We want a crystal with an ionisation energy of 4.2 eV, to within 0.1 eV, from a list of 10 films that contain calcium. The calculations, with r2SCAN in VASP, go one candidate at a time. The crystal structures used here had been relaxed beforehand with a different method, PBEsol. Here is the band gap for each candidate, as found in earlier calculations.

| candidate | crystal structure | film | band gap (eV) |
|---|---|---|---|
| Ca3Mo3Se4O8(001) | – | 8 Å, Se at the surface | 1.162 |
| CaTiO3(001) | Pnma | 8.0 Å | 2.710 |
| CaH2(110) | fluorite | 11.4 Å | 1.180 |
| CaS(001) | rock salt | 8.5 Å | 2.929 |
| CaMgSi(010) | Pnma | 11.0 Å | 0.343 |
| Ca2IN(11-20) | R-3m | 7.5 Å | 1.695 |
| CaSO4(110) | F-43m | 6.0 Å | 5.935 |
| CaMgO4(001) | P2_1/c | 10.3 Å | 3.684 |
| Rb2CaH3Br(001) | – | 15 Å, Br at the surface | 4.093 |
| CaCd2As2(11-20) | P-3m1 | 8.7 Å | 0.826 |

The choice of candidates is guided by what earlier results show for films that contain calcium: a larger band gap usually comes with a higher ionisation energy.

1. The calculation for CaTiO3(001), the first candidate, gives 6.4 eV.
2. To bring the value down toward the target, we take CaCd2As2(11-20), with a smaller band gap of 0.826 eV. Its result is 4.4 eV.
3. Following a straight line through the latest pair of results gives a band gap of about 0.638 eV. At 0.343 eV, CaMgSi(010) is the closest candidate left, and it gives 3.5 eV.

So the search ends without finding the crystal it was looking for. Taken together, the earlier results and the search rule narrow the band gap down to between 0.343 eV and 0.826 eV, a window that none of the remaining candidates enters. The nearest approach to the target of 4.2 eV was made by CaCd2As2(11-20), with 4.4 eV.